**Finding the biaxial strain in the (001) plane that gives KGe3P3 (Pmc2_1) a chosen mean nearest-neighbour distance**

The aim is to find the biaxial strain in the (001) plane that gives KGe3P3 (Pmc2_1) a mean nearest-neighbour distance of 2.4663 Å, to within 0.0010 Å. Runs with LDA in GPAW settle the question. Runs are available only at the following settings: -1.2, 0, +1.2 and +2.4 %.

A first run at 0 % yields 2.4534 Å.

Going to +2.4 % is the natural next step, because the value is too low and stretching a crystal usually moves its atoms apart. The run at +2.4 % gives 2.4665 Å.

That falls within the tolerance, which completes the search in two runs.

To hit 2.4663 Å exactly, interpolation between the runs gives a setting of about +2.36 %.